This memo reports a search for the biaxial strain in the (111) plane at which SiSn (zinc blende) has a minimum direct gap of 2.0 eV, to within 0.1 eV. All runs use SCAN0 in VASP. Runs are available only at -0.75, 0, +0.75 and +1.5 %.

First, at 0 %: 2.3 eV. Too high. With only one point the direction is unclear, so +1.5 % was tried next, giving 2.0 eV. That is within tolerance of the target, so the search stops here.